We seek, among 15 films with (10-10) faces, a crystal with a surface energy of 0.44 J/m². A deviation of 0.09 J/m² is accepted. Each candidate is calculated separately with PET-OMat-S, using UPET.

For each candidate, the mean nearest-neighbour distance has already been calculated. We collect these values here.

```
candidate        crystal structure    film  mean nearest-neighbour distance (Å)
CrGeTe2(10-10)               P-3m1  10.8 Å                                2.824
Hf3As2S3(10-10)              P-62m   6.2 Å                                2.445
CoPdSn2(10-10)               P-3m1  10.2 Å                                2.596
Zn5Au(10-10)                 P-62m  12.4 Å                                2.663
LaY(10-10)                    R-3m   4.2 Å                                3.504
TiTa2C3(10-10)               P-3m1   8.1 Å                                2.071
Nb2CN(10-10)                  R-3m   4.5 Å                                2.044
CoNi(10-10)                   R-3m   4.9 Å                                2.403
InAs(10-10)               wurtzite   7.4 Å                                2.635
Na2Pt(10-10)              P6_3/mmc  12.7 Å                                2.803
ScInN2(10-10)                 R-3m   3.8 Å                                2.141
NiRuSi(10-10)                P-62m   5.8 Å                                2.384
NiTe2(10-10)             CdI2 type   6.7 Å                                2.526
RhPb(10-10)                 P6/mmm   8.2 Å                                2.766
Hf3CN2(10-10)                P-3m1   8.4 Å                                2.141
```

We draw on earlier results for films with (10-10) faces. In these, a larger mean nearest-neighbour distance usually comes with a lower surface energy. The search is guided accordingly.

The first candidate is CoPdSn2(10-10). Its surface energy comes out as 0.95 J/m².

Too high. We move to a larger mean nearest-neighbour distance and select Na2Pt(10-10), with 2.803 Å. There the value is 0.46 J/m².

The search is complete after two runs. This is the crystal sought.